## Finding the biaxial strain in its plane that gives GaInSeS (single layer) a target mean nearest-neighbour distance

At which biaxial strain in its plane does the mean nearest-neighbour distance of GaInSeS (single layer) come to 2.486 Å, within 0.002 Å? Calculations with LDA in GPAW 26.7.0 answer this. Results are available for -1.5, 0, +1.5 and +3 %, and nowhere in between.

At 0 %, the starting run gives 2.473 Å. So far the result is too low, and stretching a crystal usually moves its atoms apart. This points to +3 % as the next setting. It gives 2.498 Å. The last two runs, joined by a straight line, point to about +1.6 %. The nearest setting available is +1.5 %, and it gives 2.486 Å. Since this lies within the tolerance of the target, no further runs are needed.